This section determines the biaxial strain in the (100) plane at which BaTiO3 (P4mm) has a minimum direct gap of 2.326 eV, to within 0.010 eV, using revPBE calculations in GPAW. The structures used here had previously been relaxed with PBEsol. I could run the calculations only at the following settings: -3, -1.5, 0, +1.5 and +3 %.

At -1.5 %, the first calculation yielded 2.213 eV. The result lay below the target, and with only one run the direction was unclear. A run at +1.5 % gave 2.361 eV. With the target bracketed by -1.5 % and +1.5 %, I chose 0 %, which lies in between, and obtained 2.304 eV. This search found no suitable setting. For the neighbouring settings 0 % and +1.5 %, the results lie on either side of 2.326 eV, each outside the tolerance. I take 0 %, at 2.304 eV, as the closest, and linear interpolation suggests about +0.6 %.